# Required biaxial strain in the (001) plane for a given density of WMo (Cmmm)

I want to know at what biaxial strain in the (001) plane the density of WMo (Cmmm) comes to 14.52 g/cm³, within 0.03 g/cm³, and I determine this from MACE-MPA-0 calculations run in MACE 0.3.16. I can run the calculation at -2, -1, 0, +1 and +2 % and at no other setting.

The first run, at +2 %, gives 14.36 g/cm³.

The value so far is too low. Since stretching a crystal usually lowers its density, I moved to +1 %, which gave 14.51 g/cm³.

That meets the target within tolerance. I ended the search after two runs.